For SiGe (zinc blende), the pressure that gives a maximum zone-centre phonon frequency without LO shift of 433 cm⁻¹ within 1 cm⁻¹ is determined with PBEsol, using VASP 6.6.1. No settings other than 0, 1.5, 3, 4.5 and 6 GPa can be used for runs.

A first run is made at 0 GPa and gives 406 cm⁻¹. The first run was made at one end of the available settings, and its value was too low. Only settings on one side remain, so 1.5 GPa was run next. It gave 413 cm⁻¹. From a straight line through the two most recent results, the target is expected near 5.8 GPa. At 6 GPa, the closest available setting, 433 cm⁻¹ is obtained. The result is close enough to 433 cm⁻¹, so the search is ended. In total, three runs were made.